Task: among 13 crystals with the rock-salt structure, find one with a minimum direct gap of 3.41 eV, within 0.20 eV. The minimum direct gap is calculated one candidate at a time with revPBE in Elk. All crystals were relaxed with PBEsol first.

The mean atomic mass is already known for every candidate:

```
candidate,mean atomic mass (u)
CaTe,83.84
SrS,59.84
BaTe,132.47
PbTe,167.40
AgI,117.39
RbCl,60.46
SrTe,107.61
LiBr,43.42
AgBr,93.89
AgCl,71.66
AlN,20.49
YN,51.46
NaCl,29.22
```

The choice rests on earlier results for crystals with the rock-salt structure. There, the minimum direct gap is mostly smaller where the mean atomic mass is higher.

First up: AgI. Result: 2.67 eV.

The last result is below the target, so the search moves to a lower mean atomic mass. AgBr, with 93.89 u, gives 2.82 eV.

To bring the value up, the next candidate has a lower mean atomic mass: CaTe (83.84 u). It returns 2.62 eV.

Against the tendency, CaTe landed further from the target. Clearly mean atomic mass alone does not decide. To bring the value up, the next candidate has a lower mean atomic mass: RbCl (60.46 u). It returns 5.37 eV.

Joining the last two results by a straight line points to a mean atomic mass of roughly 77.12 u. AgCl lies nearest with 71.66 u and yields 3.30 eV.

That matches 3.41 eV within the tolerance, so this is the crystal.